Strain along [110] under uniaxial stress as a handle on the mean nearest-neighbour distance of ZrHfO4 (P-4m2)

Which strain along [110] under uniaxial stress gives ZrHfO4 (P-4m2) a mean nearest-neighbour distance of 2.086 Å, within 0.001 Å? Calculations with SevenNet-0 in SevenNet 0.13.0 will tell us. Before guessing, remember that the setting can only be 0, +1, +2 and +3 %, because those are the runs we are able to do.

First we try 0 %, which gives 2.080 Å. With the value too low, and given that stretching a crystal usually moves its atoms apart, the next setting to try is +2 %. It gives 2.086 Å. Close enough to 2.086 Å, and the search ends after two runs.